At which biaxial strain in the (010) plane does the in-plane stress of Ti4CN3 (C2/m) come to 6.2 GPa, within 1.0 GPa? We answer this with PBE calculations in Quantum ESPRESSO. The settings we can compute are limited to -2, -1, +1 and +2 %.

To begin with, we calculate at −2 % and get −12.7 GPa. With the value too low at this point, the physics helps: more stretching needs more tensile stress. Following that, the next setting is −1 %, which gave −6.1 GPa.

Drawing a straight line through the last two results puts the target at about +0.9 %. We run at +1 %, the closest setting available, and get 5.6 GPa. With that, the result is within the tolerance and the search is done.